This memo describes a search for the strain along [0001] under uniaxial stress at which Cu (hcp) has a Fermi velocity of 9.621 ×10⁵ m/s, with a tolerance of 0.007 ×10⁵ m/s. The calculations use PBE in Quantum ESPRESSO. Calculations are available only at the following settings: -1.6, -0.8, 0, +0.8 and +1.6 %.

An initial run is made at 0 % and gives 9.595 ×10⁵ m/s. With the value too low and only one run available, the correct direction is unknown. A run at −0.8 % gives 9.555 ×10⁵ m/s. A straight line through the last two runs reaches the target at about +0.52 %. The nearest available setting is +0.8 %, which gives 9.622 ×10⁵ m/s. The result is close enough to the target, and the search stops after three runs.